# How the film height of GeBiSbTe4 (single layer) responds to biaxial strain in its plane

The target is a film height of 10.94 Å for GeBiSbTe4 (single layer), with a tolerance of 0.02 Å. The setting varied is the biaxial strain in its plane. Each run uses r2SCAN in VASP. The set of possible settings was limited to 0, +1.2, +2.4 and +3.6 %.

Run one is at 0 %, with a result of 11.30 Å. Since the first setting lies at one end of the range, a result that is too high leaves only one side open. The search moves to +2.4 %. This run gives 11.06 Å. A linear estimate from the last two points puts the target near +3.6 %. We run at +3.6 %, the closest setting available. The result is 10.93 Å. This value meets the target of 10.94 Å within the tolerance. The search is complete.